Finding a crystal with a given effective hole mass among crystals that contain scandium

We searched 13 crystals that contain scandium for one with an effective hole mass of 0.353 mₑ, within 0.070 mₑ. Each candidate was calculated in turn with PBE in SIESTA. The candidates and their band gap, taken from earlier calculations, are given below.

```
candidate       structure  band gap (eV)
LuSc2AlO6              R3          4.319
La2ScAlO6          P4/mmm          2.938
Sc4AlIn2N7            R3m          0.984
YSc4Al2N7            C2/m          0.391
La3ScCo4Te4         P-43m          0.424
Li2ScBiS4            C2/m          1.677
ScInN2              I-42d          1.899
ScAlIn4N6              Cm          0.824
ScPtSb       half-Heusler          0.644
Li2ScSbS4            C2/m          1.224
Li2ScAsS4            C2/m          1.661
Sc2TaNbO8            Cmmm          2.099
LaSc2BiO6             R32          1.812
```

The choice of candidates followed a trend from earlier results for crystals that contain scandium. In these, the band gap and the effective hole mass mostly rise together.

1. For Sc2TaNbO8, the first candidate, the effective hole mass is 2.090 mₑ.
2. To lower the result, we chose YSc4Al2N7, whose band gap is smaller (0.391 eV). This gives 0.387 mₑ.

The result lies within the tolerance. This crystal is the one sought for a target of 0.353 mₑ, found after two runs.